This section looks for the pressure at which the change in volume per atom of ScTaGe2O6 (Fm-3m) comes to -6.050 % (to within 0.300 %). The calculations use PBE in CP2K. Calculations can be run only at the following settings: 4, 8, 12 and 16 GPa.

The search starts at 16 GPa. The result there is -7.884 %.

With the first run already at an end of the range and its value too low, there was just one direction left to go. Moving that way to 12 GPa gave -6.207 %. This meets the target. The setting sought is 12 GPa, where the value is -6.207 %, and two runs were needed to find it.